At what pressure does the density of RbIn6Ag4 (P-6m2) reach 8.232 g/cm³, to within 0.080 g/cm³? We answer this with calculations using r2SCAN in VASP. We are restricted to the settings 0, 2, 4 and 8 GPa, since runs are possible at these and at no others.

At 0 GPa the calculation gives 7.494 g/cm³. Our value is too low at this stage. Since pressure raises the density, the next setting to try is 4 GPa, and it gives 8.008 g/cm³. We moved in the right direction but fell short, and the next run is therefore at 8 GPa. It yields 8.415 g/cm³. The search therefore ends without a setting that satisfies the tolerance. Settings 4 GPa and 8 GPa are neighbours and their results bracket 8.232 g/cm³, yet both miss it by too much. The best we can offer is 8 GPa, with 8.415 g/cm³, and a linear estimate puts the target at about 6.2 GPa.